### Screening of crystals that contain boron for a given bulk modulus

The search covers 10 crystals that contain boron. Bulk modulus is calculated successively with PET-OMat-S in UPET until a value within 8 GPa of 189 GPa is found. Earlier calculations give the following formation energy for each candidate.

```
candidate     structure  formation energy (eV/atom)
GaInBAs3           Imm2                       0.029
VCrB2              C2/m                      −0.688
Al2GaBN4          I-42m                      −1.023
CoPdB2           P2_1/m                      −0.111
B6Sb5As            P3m1                       0.349
Lu2FeNi3B4C2       C222                      −0.507
Lu2Fe3NiB4C2       C222                      −0.428
In2B3Sb3As2          Cm                       0.227
FeCoB2             Amm2                      −0.362
VWB4              P-6m2                      −0.469
```

Among crystals that contain boron, a higher formation energy has mostly gone with a lower bulk modulus in earlier results, and the search uses this. For Lu2Fe3NiB4C2, the first candidate, the calculation gives 180 GPa. This is too low, so a crystal with a lower formation energy is next: Lu2FeNi3B4C2, with −0.507 eV/atom. It gives 189 GPa. This crystal fits the search, which ends after two runs.